The task is to find which of 10 crystals that contain palladium has a maximum zone-centre phonon frequency without LO shift of 196.1 cm⁻¹, within 3.0 cm⁻¹. Single-candidate runs with EAM in LAMMPS 22 Jul 2025 are used. For each candidate, the bulk modulus from earlier calculations is as follows.

| candidate | bulk modulus (GPa) |
|---|---|
| Fe3Ag4Pd3Pt2 (P2/m) | 172.5 |
| Ni4PdPt2 (R3m) | 170.8 |
| Fe2NiPd (P3m1) | 131.8 |
| Ni8Pd3Pt (C2/m) | 174.1 |
| CoNi4Pd5 (P-6m2) | 156.7 |
| Ni3Pd2Pt3 (P4mm) | 208.2 |
| Co3Ni2Pd5 (Cmmm) | 176.5 |
| FeCoNiPd (Pmm2) | 159.5 |
| Pd3Pt2 (Immm) | 260.7 |
| FePd6Pt (P4/mmm) | 201.1 |

For crystals that contain palladium, earlier results indicate that the maximum zone-centre phonon frequency without LO shift is mostly lower when the bulk modulus is higher. This is used to select candidates. The search begins with FeCoNiPd, for which the calculated maximum zone-centre phonon frequency without LO shift is 290.9 cm⁻¹. Too high. Moving to a higher bulk modulus, Pd3Pt2 (260.7 GPa) is calculated next and gives 196.1 cm⁻¹. Pd3Pt2 meets the target with 196.1 cm⁻¹, after two runs.